# Adjusting strain along [111] under uniaxial stress to bring Sc3SnB (Pm-3m) to a target transverse strain

I search for the strain along [111] under uniaxial stress that gives Sc3SnB (Pm-3m) a transverse strain of -0.20 % (tolerance 0.04 %), calculating with LDA in CP2K. The settings available to me are -2, -1, +1 and +2 %, and no others.

The first setting I try is +2 %. Result: -0.41 %. The value so far is too low. Since a crystal that is stretched in one direction usually shrinks across it, I moved to -1 %, which gives 0.22 %. Drawing a straight line through the last two results, I expect the target near +1.0 %. I run the closest setting, +1 %, and get -0.21 %. That is within the tolerance, so I stop here after three runs.